### A wanted mean nearest-neighbour distance sought among crystals of space group P3m1

Which of 13 crystals of space group P3m1 has a mean nearest-neighbour distance of 1.98 Å, within 0.02 Å, is determined with PBEsol in VASP, the mean nearest-neighbour distance being calculated for one candidate at a time. Known values of the mean atomic mass are given for all candidates in the following table.

\begin{tabular}{lr}
\hline
candidate & mean atomic mass (u) \\
\hline
Cu2AgSn & 88 \\
Si3Ge3PbC & 65 \\
NbAlCN & 36 \\
Ge9Sn4Pb3 & 109 \\
FeNi2Ir3Si3 & 93 \\
Si4Sn3C5 & 44 \\
Li2CuHgSb2 & 87 \\
Cu5AuBr6 & 83 \\
YScIn2N4 & 52 \\
Ga2In2SbAsP2 & 78 \\
Al4BiAs3 & 68 \\
CaZn5CdNi5 & 64 \\
SiGe5 & 65 \\
\hline
\end{tabular}

The choice is guided by earlier results for crystals of space group P3m1, in which those with a higher mean atomic mass mostly have a larger mean nearest-neighbour distance.

The search starts with Si4Sn3C5, giving 2.01 Å. As the value is too high, NbAlCN is calculated next, its mean atomic mass being lower at 36 u. The result is 1.99 Å. This crystal is therefore the one sought, and the search is ended.